### Finding the pressure that gave H2C7S6 (P-1) a set lattice parameter a

Task: find the pressure at which the lattice parameter a of H2C7S6 (P-1) reached 5.85 Å, within 0.02 Å. Calculations were run with r2SCAN+D3(BJ) in the unnamed plane-wave code. We could run the calculations at 0, 2, 4 and 6 GPa, and at no other settings.

Run 1 was made at 0 GPa and gave 6.16 Å.

Result too high. Because pressure usually shortens the lattice parameters, the search moved to 2 GPa, which returned 5.95 Å.

Right direction, too short a step. Continued to 4 GPa: 5.85 Å.

This result was close enough to the target of 5.85 Å, within the tolerance, and the search was finished.